Finding the biaxial strain in the (010) plane that gives Ti2N2O (Cmc2_1) the wanted effective electron mass

This search looks for the biaxial strain in the (010) plane that gives Ti2N2O (Cmc2_1) an effective electron mass of 1.005 mₑ, within 0.004 mₑ. All runs use GLLB-SC in GPAW. Before these calculations, all structures were relaxed with PBEsol. Only a fixed set of settings is available for runs, namely -1.5, -0.75, 0 and +1.5 %.

We start at 0 % and get 1.017 mₑ. The value is too high, but one run does not show the direction. We try -1.5 % next and get 0.968 mₑ.

Since the target falls between -1.5 % and 0 %, the next run is at -0.75 %, in between. The result is 0.996 mₑ. No setting hits the target here. -0.75 % and 0 % sit next to each other and their results bracket 1.005 mₑ, yet both miss the tolerance. The nearest one is -0.75 %, at 0.996 mₑ, and interpolating linearly between them puts the target at roughly -0.43 %.